Search among films with (110) faces for a target ionisation energy

The task is to pick out, from 13 films with (110) faces, a crystal whose ionisation energy is 4.733 eV within 0.100 eV. Candidates are run one after another with PW91 in SIESTA. These calculations use geometries relaxed earlier with PBE.

Table of band gaps for the candidates, taken from earlier calculations:

```
candidate      crystal structure                     film  band gap (eV)
Rb2KCrF6(110)              Fm-3m                    9.5 Å           1.94
SiGe(110)            zinc blende          6.0 Å, H-capped           1.64
InAs(110)            zinc blende                   15.3 Å           0.46
InBi(110)            zinc blende                    4.8 Å           0.84
GaSb(110)            zinc blende                   13.2 Å           0.47
Lu2Si2O7(110)               C2/m                   10.6 Å           4.19
NbBO4(110)              I4_1/amd                    8.9 Å           2.54
CsKTe3(110)               Cmc2_1                   20.8 Å           0.55
Ga3AsP2(110)                   –  12 Å, As at the surface           1.12
Ga3SbP2(110)                   –  12 Å, Sb at the surface           0.30
GaP(110)                       –   12 Å, P at the surface           1.20
Ge(110)                     Ia-3          5.0 Å, H-capped           1.39
AlP(110)             zinc blende                   11.7 Å           1.27
```

Earlier results for films with (110) faces show that those with a larger band gap mostly have a higher ionisation energy. Used this to choose the next candidate.

1. For AlP(110), taken first, the calculated ionisation energy is 5.612 eV.
2. The value is too high, so the next pick has a smaller band gap. InAs(110), with 0.46 eV, gives 4.792 eV.

This crystal meets the target of 4.733 eV. Search ended after two runs.